The task: find the number of layers at which LuYCl6 (C2) has an electron affinity of 3.393 eV, within 0.009 eV. We calculate with PBE+D3(BJ) in the unnamed code. The answer has to come from a fixed set of settings, because runs are possible only at 1, 2, 3 and 4 layers.

At 3 layers, our first run yields 3.373 eV. That is too low, and one run does not show which way to go, so we try 2 layers. It gives 3.325 eV.

The value drifts the wrong way, so we switch to the other side with 4 layers and obtain 3.395 eV. We are now within the tolerance, so no further run is needed. The search takes three runs in total.